**H2O (I4_1/amd): band gap against biaxial strain in the (001) plane**

We search for the biaxial strain in the (001) plane that brings the band gap of H2O (I4_1/amd) to 5.428 eV. The tolerance is 0.006 eV. All runs use PBE+D3(BJ) in VASP 6.6.1. The settings available for runs are -1, -0.5, 0, +0.5 and +1 %, and no others.

First run: at 0 %, the value is 5.365 eV. The value is below the target. The direction is not yet known, so a second run follows at -0.5 %. It gives 5.396 eV. A linear estimate from the last two runs points to about -1.02 %. We run at -1 %, the closest setting available. The result is 5.425 eV. The result lies within the tolerance. No further runs are needed.